Among 13 films that contain silicon, we seek one whose ionisation energy equals 6.162 eV within 0.100 eV. The ionisation energy is computed with revPBE in SIESTA, for a single candidate per run. Structural relaxation was done beforehand, with PBEsol. For each candidate, the band gap is known from previous calculations, as listed here.

| candidate | crystal structure | film | band gap (eV) |
|---|---|---|---|
| Si4GeC3(010) | Cm | 6.4 Å | 0.639 |
| SiO2(10-10) | – | 7 Å, O at the surface | 2.035 |
| MoSi3C4(11-20) | P3m1 | 6.2 Å | 0.150 |
| ZrSiC2(11-20) | P6_3mc | 6.6 Å | 0.709 |
| Si5S2O8(10-10) | – | 7 Å, S at the surface | 1.279 |
| Si5Se2O8(10-10) | – | 7 Å, Se at the surface | 1.326 |
| HfSiO4(110) | I4_1/amd | 11.6 Å | 4.706 |
| Lu2Si2O7(110) | C2/m | 10.6 Å | 4.410 |
| Si2Ge3Sn(11-20) | P3m1 | 8.1 Å, H-capped | 1.356 |
| MgSiO3(001) | C2/m | 5.5 Å | 2.946 |
| Mg2SiSnN4(100) | I-4 | 11.8 Å | 0.205 |
| SiGeO4(001) | P-42_1m | 16.7 Å | 0.895 |
| Si5Sn(11-20) | P3m1 | 4.0 Å, H-capped | 2.156 |

To guide the choice, we rely on a trend seen in earlier results for films that contain silicon: where the band gap is larger, the ionisation energy is mostly higher as well.

The first calculation, for Si4GeC3(010), gives 4.727 eV.

We are below the target and go to a larger band gap: the calculation for Si5Sn(11-20), with a band gap of 2.156 eV, yields 5.003 eV.

Since we are below the target, we move to a larger band gap. MgSiO3(001), at 2.946 eV, gives 6.215 eV.

Hence this crystal is the one we set out to find, and the search ends.